To determine the biaxial strain in the (100) plane that gives BaZr2PbO6 (Pmm2) a density of 7.139 g/cm³ (within 0.020 g/cm³), I performed calculations with PBEsol in GPAW 26.7.0. Calculations are available only at the following settings: -1.5, 0, +1.5 and +3 %.

The first run, at -1.5 %, gives 7.282 g/cm³.

The search has so far produced a value that is too high. As stretching a crystal usually lowers its density, the setting to try next is +1.5 %. Its result is 6.988 g/cm³.

The straight line through the previous two results meets the target near 0.0 %. I chose 0 % as the closest setting and obtained 7.131 g/cm³.

This meets the target of 7.139 g/cm³ within the tolerance, which concludes the search.